Screening crystals of space group Cmcm that contain oxygen for a given effective hole mass

Using the unnamed code with PBE, we calculate the effective hole mass of 9 crystals of space group Cmcm that contain oxygen one at a time until one comes within 0.100 mₑ of 0.526 mₑ.

For reference, the following table lists the band gap of each candidate, taken from earlier calculations.

<table>
<tr><th>candidate</th><th>band gap (eV)</th></tr>
<tr><td>Na2SO4</td><td>4.939</td></tr>
<tr><td>Te6Br2O11</td><td>2.546</td></tr>
<tr><td>Ag2SiO3</td><td>1.027</td></tr>
<tr><td>La2PbO4</td><td>2.739</td></tr>
<tr><td>WPb3BrClO5</td><td>2.527</td></tr>
<tr><td>CdSeO4</td><td>1.785</td></tr>
<tr><td>AsPO4</td><td>1.422</td></tr>
<tr><td>ScBiSeO2</td><td>0.952</td></tr>
<tr><td>Na2WO4</td><td>4.479</td></tr>
</table>

Earlier work on crystals of space group Cmcm that contain oxygen suggests a helpful rule for them: where the band gap is larger, the effective hole mass is mostly larger as well. This guides the choice.

We begin with La2PbO4, whose effective hole mass comes out as 1.194 mₑ. Since the result is above the target, the next candidate should have a smaller band gap. We pick CdSeO4 (1.785 eV), which gives 1.675 mₑ. Against the rule of thumb, the result for CdSeO4 moved away from the target, so the band gap is clearly not all that counts. The search continues. Since the result is above the target, the next candidate should have a smaller band gap. We pick Ag2SiO3 (1.027 eV), which gives 1.162 mₑ. The last result is too high, which points to a crystal with a smaller band gap. For ScBiSeO2, with 0.952 eV, we get 0.485 mₑ. This is the crystal we were looking for, so the search stops here.